We search 9 sheets that contain iodine for one with an electron affinity of 4.871 eV within 0.060 eV, calculating electron affinity with HSE06@PBE in GPAW for one candidate at a time. Input structures were relaxed with PBE+D3(BJ) in a separate step. For each candidate, the band gap is available from earlier calculations and is given in the table below.

```
candidate          form  band gap (eV)
LaIO           2 layers            5.2
BiSbSe2I2  single layer            2.1
NbI2O          2 layers            1.6
InAgI4         3 layers            1.4
CdGeI4         2 layers            2.6
YBiI6      single layer            3.9
Sb2SeSI2       2 layers            2.1
BiIO           3 layers            2.3
SnPbI4         2 layers            2.8
```

Earlier results for sheets that contain iodine show that a larger band gap mostly accompanies a smaller electron affinity. This trend guides the choice of candidates.

For NbI2O, the first candidate, the calculated electron affinity is 3.885 eV. The value falls short of the target. InAgI4, whose band gap is smaller at 1.4 eV, is calculated next. It gives 4.881 eV. As this result lies within tolerance of the target value, this crystal is the one sought.